We seek the biaxial strain in the (001) plane at which Zn3Cd2TeSe4 (Imm2) has a mean nearest-neighbour distance of 2.563 Å, to within 0.002 Å. The mean nearest-neighbour distance is calculated with PBE using VASP. Consider only -3, -1.5, 0, +1.5 and +3 %, since runs at any other setting are not possible here.

The first run, at +3 %, gives 2.596 Å. With the value too high, the next setting is chosen on the side indicated by the fact that stretching a crystal usually moves its atoms apart. This is 0 %, and the result is 2.575 Å.

A straight line through the last two runs reaches the target at about -1.7 %. The nearest available setting is -1.5 %, which gives 2.564 Å. The tolerance is satisfied, and the search is complete.

All runs are tabulated below in the order performed.

| strain (%) | mean nearest-neighbour distance (Å) |
|---|---|
| 3 | 2.596 |
| 0 | 2.575 |
| -1.5 | 2.564 |